Among 11 crystals of three elements, I looked for one with a Young's modulus of 140.89 GPa, within 5.00 GPa. I calculated the Young's modulus with PET-OMat-S in UPET, one candidate at a time.

From earlier calculations I already have the mean nearest-neighbour distance of every candidate. They are listed here:

```
candidate              mean nearest-neighbour distance (Å)
Ni6PdPt (P4/mmm)                                     2.572
InB4P5 (Cm)                                          2.030
InNiSn (half-Heusler)                                2.698
InNi2Sb (Pmma)                                       2.584
Zr4Fe3Mo5 (C2/m)                                     2.709
Al3Fe4Ni (Cmmm)                                      2.458
BaAg2Se2 (I4/mmm)                                    2.928
Ti4Ir7Ge6 (Im-3m)                                    2.596
NbAl10Mo (R-3)                                       2.737
AlBP2 (R3m)                                          2.087
CaMnCo10 (P6/mmm)                                    2.465
```

The choice of candidates follows earlier results for crystals of three elements: there, those whose mean nearest-neighbour distance is larger mostly have a Young's modulus that is lower. First I calculated InNi2Sb and got 100.83 GPa. The value lies below the target, so I went on to Al3Fe4Ni, whose mean nearest-neighbour distance is smaller (2.458 Å). It gave 138.47 GPa. With this result within the tolerance, the search is over after two runs, and this is the crystal I was after.